**Searching crystals of space group P4/mmm for a given mean nearest-neighbour distance**

Calculations with PBE in VASP 6.6.1 are run on 14 crystals of space group P4/mmm in turn. The aim is a mean nearest-neighbour distance of 2.3068 Å. The tolerance is 0.0400 Å. The following table lists the mean atomic mass of the candidates, which is already known.

| candidate | mean atomic mass (u) |
|---|---|
| MnZnPb2O4 | 74.84 |
| TaNbB2 | 73.87 |
| KCuO | 39.55 |
| NaScFe2O4 | 30.45 |
| Cs2TlBiBr6 | 115.86 |
| MoSO6 | 28.00 |
| NaEuGa6 | 74.16 |
| ScBN2 | 20.95 |
| CaRuTeO2 | 60.15 |
| Ba2SrSn3O9 | 57.49 |
| Ti2FeRu | 63.16 |
| LaLuAl2O6 | 46.38 |
| Sr3Hf2NbO9 | 57.12 |
| Sr3Ti2PbO9 | 47.32 |

In earlier results for crystals of space group P4/mmm, the mean atomic mass and the mean nearest-neighbour distance mostly rise together. Candidates with a higher mean atomic mass are therefore expected to have a larger mean nearest-neighbour distance. This guides the choice.

The search starts with Sr3Ti2PbO9. The result is 2.1479 Å. This result is too low. The next candidate therefore has a higher mean atomic mass. It is Sr3Hf2NbO9, with a mean atomic mass of 57.12 u. Its result is 2.2207 Å. The linear estimate through the last two points is a mean atomic mass of about 68.71 u. No remaining candidate matches it exactly. TaNbB2 is nearest, at 73.87 u, and gives 2.3019 Å. This is the crystal the search was looking for. It was found after three runs.